Calculations with PBEsol in Quantum ESPRESSO 7.5 were used to determine at which biaxial strain in the (0001) plane the phonon-limited electron mobility at 300 K of SrGaSiH (P3m1) comes to 224 cm²/(V s), within 3 cm²/(V s). The mobility also draws on other calculations: HSE06 bands from VASP, and GGA electron–phonon couplings from Quantum ESPRESSO. Runs are available at 0, +1.2, +2.4 and +3.6 % and at no other settings, which means the setting in question can only be one of these.

At +3.6 %, the first value obtained is 198 cm²/(V s). With the first run placed at an extreme setting and its result too low, the remaining choices all lay on one side of it. The search therefore continued with +2.4 %, and the result there was 225 cm²/(V s). This lies within the tolerance, so the search ends here after two runs. Interpolated between the runs, the setting for exactly 224 cm²/(V s) comes to about +2.44 %.